Search among films that contain oxygen for a target electron affinity

Which of 10 films that contain oxygen has an electron affinity of 3.8 eV, within 0.1 eV? Candidates are calculated one by one, using AM05 in Quantum ESPRESSO. The crystal structures were relaxed beforehand with PBEsol. Earlier calculations give the following values of band gap for the candidates.

```
candidate      crystal structure                     film  band gap (eV)
Al3GaO6(100)                   –  12 Å, Ga at the surface            3.7
CdGeSnO4(010)                  –  10 Å, Ge at the surface            1.5
GeO2(001)                 rutile                    7.2 Å            0.6
TiSiO4(001)                 P2_1                    4.8 Å            1.1
SiO2(100)               P4_12_12                    5.0 Å            5.7
ScInO3(001)                 C2/m                   13.1 Å            2.8
ZnO(110)             zinc blende                    9.7 Å            1.2
TiO2(010)                   Pbca                   13.8 Å            2.3
Al2O3(001)                  C2/m                   10.9 Å            2.7
Cd2SnO4(010)                   –  10 Å, Cd at the surface            0.7
```

In films that contain oxygen, earlier calculations show the electron affinity tending to be smaller when the band gap is larger. Candidates are chosen with this in mind. SiO2(100) was calculated first and gives 2.8 eV. This is below the target, so a crystal with a smaller band gap was chosen next: Al3GaO6(100), whose band gap is 3.7 eV. It gives 3.4 eV. The straight line through the two latest results meets the target at a band gap of about 2.4 eV. Among the remaining crystals TiO2(010), with 2.3 eV, is closest, and its result is 5.4 eV. The last two results, joined by a straight line, point to a band gap of about 3.4 eV. ScInO3(001), with 2.8 eV, is the closest remaining candidate and gives 3.6 eV. From the last two results, a linear estimate puts the target at a band gap of roughly 2.7 eV. Among those left, Al2O3(001) is nearest with 2.7 eV. It yielded 3.8 eV. The result lies within tolerance of the target of 3.8 eV, so the search closes with this crystal.